Among 15 crystals of space group R3m, one with a maximum zone-centre phonon frequency without LO shift of 339.9 cm⁻¹, within 10.0 cm⁻¹, is to be found. Candidates are calculated one at a time with rVV10 in the unnamed plane-wave code. Earlier calculations give the following values of bulk modulus for the candidates.

```
candidate    bulk modulus (GPa)
WO2                       111.7
WS2                        59.9
WTe2                       40.5
BiSbTeSe2                  38.2
WSe2                       51.3
InBiS3                     39.1
GeSb2S4                    39.6
In2TeSe                    25.9
Sc2TeSe2                   35.5
GeSb2Se4                   39.0
ScSbTe2Se                  34.9
ReSeS                      45.5
MoTe2                      40.1
In2SeS                     29.9
SnSb2Te2Se2                35.9
```

Previous results for crystals of space group R3m indicate that a higher bulk modulus mostly comes with a higher maximum zone-centre phonon frequency without LO shift. Candidates were chosen with this in mind.

In2TeSe is calculated first. Its maximum zone-centre phonon frequency without LO shift comes out as 196.8 cm⁻¹. Below target, so the next candidate has a higher bulk modulus: ReSeS at 45.5 GPa, giving 336.6 cm⁻¹. The target of 339.9 cm⁻¹ is met by this crystal. The search is complete after two runs.